# Tuning the in-plane stress of Sn3Pb5Se8 (P2/m) by biaxial strain in the (001) plane

To find the biaxial strain in the (001) plane that brings the in-plane stress of Sn3Pb5Se8 (P2/m) to -2.15 GPa (within 0.20 GPa), a series of r2SCAN calculations was run in VASP. Runs are available only at -2, -1, +1 and +2 %.

First, at -1 %: -1.03 GPa. At this stage the value is too high. Given that more stretching needs more tensile stress, -2 % is the setting to try. It returns -2.13 GPa. That is within tolerance of the target, so the search stops here.